The aim is to identify, among 8 crystals that contain copper, one with a minimum optical phonon frequency of 109.51 cm⁻¹ within 4.00 cm⁻¹, and to this end the candidates are calculated one at a time with PBE in GPAW.

The table below gives the volume per atom of the candidates, taken from earlier calculations.

| candidate | structure | volume per atom (Å³) |
|---|---|---|
| Al3NiCu2 | P-3m1 | 12.9 |
| Cu3Au | Cu3Au type | 13.7 |
| Cu3Ir | Fm-3m | 12.8 |
| InCuSe2 | P-4m2 | 25.4 |
| InCuTe2 | P-4m2 | 31.1 |
| KLiCu2Te2 | P-3m1 | 23.8 |
| CrCuAsBr | R3m | 20.7 |
| CuO | P4_2/mmc | 11.3 |

The choice of candidates is guided by earlier results for crystals that contain copper, in which the minimum optical phonon frequency is mostly lower where the volume per atom is larger.

The first candidate is InCuSe2, and its minimum optical phonon frequency is calculated to be 51.73 cm⁻¹. This falls short of the target, and the search therefore turns to a crystal with a smaller volume per atom, namely CrCuAsBr (20.7 Å³). Its result is 25.37 cm⁻¹. Against the rule of thumb, CrCuAsBr takes the value further from the target, so the volume per atom evidently does not decide the outcome on its own. The search goes on from here. With the value too low, the next choice is Cu3Ir, which has a smaller volume per atom of 12.8 Å³ and gives 138.57 cm⁻¹. A linear estimate from the two latest results gives a volume per atom of about 14.8 Å³ for the target, and Cu3Au, which at 13.7 Å³ comes nearest among the remaining crystals, gives 112.91 cm⁻¹. This crystal thus meets the target of 109.51 cm⁻¹, which concludes the search.